The task is to find the share of C replaced by Ge at which SiC (wurtzite) has a volume per atom of 21.555 Å³, to within 0.600 Å³. The calculations use PET-OMat-S in UPET. The choice of settings is limited to 0, 16.7, 50, 83.3 and 100 %.

We start at 83.3 % and obtain 19.442 Å³. This is too low, and one run does not show which way to go. A second run at 50 % gives 15.161 Å³. The last two runs define a line that meets the target near 100 %. Running at 100 %, the nearest setting, gives 21.951 Å³. The deviation from the target of 21.555 Å³ is within the tolerance, so no further runs are needed.

The table below lists all runs described above, in the order in which they were made.

| share replaced (%) | volume per atom (Å³) |
|---|---|
| 83.3 | 19.442 |
| 50 | 15.161 |
| 100 | 21.951 |